Which pressure gives FeSe2 (Pnnm) a lattice parameter b of 5.7148 Å, to within 0.0040 Å? This is determined by calculations with PET-OMat-S in UPET 0.3.1. Only the settings 0, 2, 4 and 6 GPa are available for runs.

A first calculation at 0 GPa yields 5.7674 Å.

Pressure usually shortens the lattice parameters. With the value too high, 4 GPa is the next setting, and it yields 5.7133 Å. That meets the target of 5.7148 Å. Search complete.